The density of Si4SnC5 (I-4m2) should come to 6.158 g/cm³ (tolerance 0.090 g/cm³). The share of Si replaced by Ge is varied, and each setting is calculated with GFN1-xTB in tblite. Calculations are limited to 0, 25, 62.5, 87.5 and 100 %.

First run at 87.5 %: 5.974 g/cm³.

With the value below target, the next run goes to 100 % to see the trend. It gives 6.204 g/cm³. This meets the target of 6.158 g/cm³. Search ends.